Which of the crystals that contain potassium has the wanted effective electron mass

Goal: among 13 crystals that contain potassium, find one whose effective electron mass is 0.572 mₑ within 0.020 mₑ. Method: PBEsol calculations in VASP 6.6.1, one candidate after another. Each candidate's band gap is known from earlier calculations. The values are:

| candidate | band gap (eV) |
|---|---|
| KLaHf2O6 (Pmm2) | 3.509 |
| K2Mg2SbP (Imma) | 1.442 |
| K2AuAs (Cmcm) | 0.914 |
| CsKPb2Cl6 (P4/mmm) | 1.839 |
| KNaLi2Te2 (Pmma) | 1.999 |
| KLiTe (P6_3/mmc) | 2.368 |
| Cs7KF8 (Fm-3m) | 5.318 |
| K5NaSb2O8 (P2) | 1.873 |
| KLaHf2O6 (P4/mmm) | 3.416 |
| K4HF3 (P4/mmm) | 3.584 |
| K3NaTe2O6 (P-3) | 3.463 |
| KBeSb (P6_3/mmc) | 0.722 |
| KYSn2O6 (Amm2) | 1.405 |

Among crystals that contain potassium, a larger band gap mostly goes with a larger effective electron mass, as earlier results show. We use this to choose among the candidates.

1. Candidate 1 is KLiTe, with a calculated effective electron mass of 0.246 mₑ.
2. This is too low, so the next candidate should have a larger band gap. We take K4HF3, whose band gap is 3.584 eV. It gives 0.636 mₑ.
3. Linear estimate: a band gap of about 3.384 eV. Nearest candidate left: KLaHf2O6 (P4/mmm), with 3.416 eV. Result: 0.559 mₑ.

This crystal meets the target of 0.572 mₑ within the tolerance. The search ends here, after three runs.